Calculations with PBE in VASP determine the biaxial strain in the (001) plane at which MgTi11Si8 (P4/m) has a mean nearest-neighbour distance of 2.5299 Å, to within 0.0020 Å. The available settings are limited to -1.6, -0.8, 0, +0.8 and +1.6 %.

The first run, at -1.6 %, gives 2.4861 Å. The value is too low. Since stretching a crystal usually moves its atoms apart, the next setting is 0 %, which gives 2.5080 Å. A straight line through the last two runs reaches the target at about +1.60 %. The nearest available setting, +1.6 %, gives 2.5303 Å. This meets the target of 2.5299 Å within tolerance, so no further runs are needed.

The following table lists each of the runs above in the order in which they were carried out.

```
strain (%)  mean nearest-neighbour distance (Å)
-1.6                                     2.4861
0                                        2.5080
1.6                                      2.5303
```